The aim is to find the share of Te replaced by Se at which the density of HgTe (zinc blende) reaches 8.24 g/cm³, within 0.01 g/cm³. Calculations with Stillinger-Weber in LAMMPS are used to answer this. Calculations are available only at the settings 0, 25, 50, 75 and 100 %.

The search begins at 50 %, where the result is 8.18 g/cm³. The first result falls short of the target. To learn which way the value changes, a second run is made at 0 %, and it yields 8.09 g/cm³. A straight line through the last two runs reaches the target at about 83 %. The nearest available setting is 75 %, which gives 8.22 g/cm³. Since the previous step was in the right direction but too short, the search goes further, to 100 %, where the result is 8.25 g/cm³. This meets the target of 8.24 g/cm³ within the tolerance, and the search concludes after four runs. An interpolation between the calculated points places the exact value of 8.24 g/cm³ at roughly 91.7 %.